We searched 9 crystals that contain tantalum for one with a maximum zone-centre phonon frequency without LO shift of 140.72 cm⁻¹, within 20.00 cm⁻¹. Each candidate was calculated in turn with PET-OMat-S in UPET.

Earlier calculations give the mean nearest-neighbour distance of every candidate. These values are listed below.

| candidate | structure | mean nearest-neighbour distance (Å) |
|---|---|---|
| TaNbW2 | Cmm2 | 2.763 |
| TaCo3Cu2 | Cm | 2.469 |
| Ta2Ag | CdI2 type | 2.659 |
| TaN | WC type | 2.238 |
| TaRu | P4/mmm | 2.757 |
| TiTa3NbC5 | Imm2 | 2.215 |
| Ta3Si4Ge2 | C2 | 2.603 |
| ScTaFe4 | P6_3mc | 2.554 |
| ScTaC2 | P6_3/mmc | 2.257 |

The choice of candidates followed a trend from earlier results for crystals that contain tantalum. In these, the maximum zone-centre phonon frequency without LO shift mostly falls as the mean nearest-neighbour distance rises.

The first candidate is TaN. Its maximum zone-centre phonon frequency without LO shift is 528.91 cm⁻¹.

The result exceeds the target. Ta2Ag, with its larger mean nearest-neighbour distance of 2.659 Å, gives 145.64 cm⁻¹.

This is the crystal that was sought.